## Locating a crystal of a given maximum zone-centre phonon frequency without LO shift among crystals that contain aluminium

The study searches 11 crystals that contain aluminium for one with a maximum zone-centre phonon frequency without LO shift of 781.3 cm⁻¹, within 20.0 cm⁻¹. We compute the maximum zone-centre phonon frequency without LO shift for one candidate after another, using PBEsol in SIESTA 5.4.2. From earlier calculations, the mean nearest-neighbour distance of each candidate is known:

```json
[
  {"candidate": "AlH2F (P4/mmm)", "mean nearest-neighbour distance (Å)": 1.7433},
  {"candidate": "AlAg (WC type)", "mean nearest-neighbour distance (Å)": 2.7749},
  {"candidate": "Sr5AlCd4 (P4/mmm)", "mean nearest-neighbour distance (Å)": 3.3868},
  {"candidate": "Sr2AlBiO6 (P4/mmm)", "mean nearest-neighbour distance (Å)": 2.1176},
  {"candidate": "Li2TiAl (Heusler)", "mean nearest-neighbour distance (Å)": 2.6690},
  {"candidate": "AlGaSbP (P3m1)", "mean nearest-neighbour distance (Å)": 2.4615},
  {"candidate": "LaAl2Ni (Cmmm)", "mean nearest-neighbour distance (Å)": 2.6275},
  {"candidate": "Sr2NbAlO6 (P4/mmm)", "mean nearest-neighbour distance (Å)": 2.0843},
  {"candidate": "AlBSb2 (P3m1)", "mean nearest-neighbour distance (Å)": 2.3968},
  {"candidate": "ScAlN2 (P4/mmm)", "mean nearest-neighbour distance (Å)": 2.1497},
  {"candidate": "AlGaBi2 (P-4m2)", "mean nearest-neighbour distance (Å)": 2.7611}
]
```

Among crystals that contain aluminium, a larger mean nearest-neighbour distance mostly goes with a lower maximum zone-centre phonon frequency without LO shift, according to earlier results. The search uses this to pick the next candidate. AlBSb2 comes first and gives 545.7 cm⁻¹. The result falls short of the target. We therefore pick ScAlN2, whose mean nearest-neighbour distance is smaller at 2.1497 Å, and obtain 637.1 cm⁻¹. A linear estimate from the last two results suggests a mean nearest-neighbour distance of about 1.7599 Å. Among those left, AlH2F is closest with 1.7433 Å. Its result is 1892.6 cm⁻¹. A linear estimate from the last two results suggests a mean nearest-neighbour distance of about 2.1030 Å. Among those left, Sr2AlBiO6 is nearest, at 2.1176 Å. Its result is 784.8 cm⁻¹. This crystal meets 781.3 cm⁻¹, and the search concludes.